## The strain along [001] under uniaxial stress at which MgSiP2 (I-42d) attains a specified uniaxial stress

At which strain along [001] under uniaxial stress does the uniaxial stress of MgSiP2 (I-42d) reach 0.34 GPa, within 0.06 GPa? This is determined here through MACE-MPA-0 calculations in MACE. The runs were restricted to -1.6, -0.8, +0.8 and +1.6 %, and no other settings can be evaluated.

The first run, at +1.6 %, gives 0.65 GPa. At this stage the result is too high. It is known that more stretching needs more tensile stress. The search therefore moves to -0.8 %, where the value is -0.28 GPa.

From the last two runs, a linear estimate puts the target at approximately +0.80 %. The nearest setting that can be used is +0.8 %, which gives 0.31 GPa. The target is thereby reached within the tolerance, which ends the search after a total of three runs.